## Finding the right biaxial strain in the (0001) plane for a chosen volume per atom in Zr3NbC4 (R-3m)

At what biaxial strain in the (0001) plane does the volume per atom of Zr3NbC4 (R-3m) reach 12.414 Å³, to within 0.030 Å³? Calculations with SevenNet-0 in SevenNet answer the question. The calculations can only be run at a fixed set of settings, however: -2, -1, 0, +1 and +2 %.

At 0 %, the starting point, the result is 12.702 Å³. At this point the value is too high. It is well established that stretching a crystal usually gives it more volume, so −2 % is the sensible next step. It gives 12.404 Å³. This falls within the tolerance of the target, and the search ends after two runs. Exactly 12.414 Å³ would come at roughly −1.93 %, to judge by interpolating between the runs.